# On the biaxial strain in the (0001) plane required for a given mean nearest-neighbour distance of NbN (NiAs type)

The question considered here is which biaxial strain in the (0001) plane gives NbN (NiAs type) a mean nearest-neighbour distance of 2.2003 Å, to within 0.0010 Å. It is answered with PBE calculations carried out in GPAW 26.7.0. The set of settings at which calculations were possible is limited to -1, 0, +1 and +2 %.

The search begins at 0 %, where the value obtained is 2.2090 Å. At this stage the result is too high. It is known that stretching a crystal usually moves its atoms apart, and the search therefore moves to -1 %. This setting gives 2.2003 Å. This value meets the target of 2.2003 Å within the tolerance, so no further runs are required.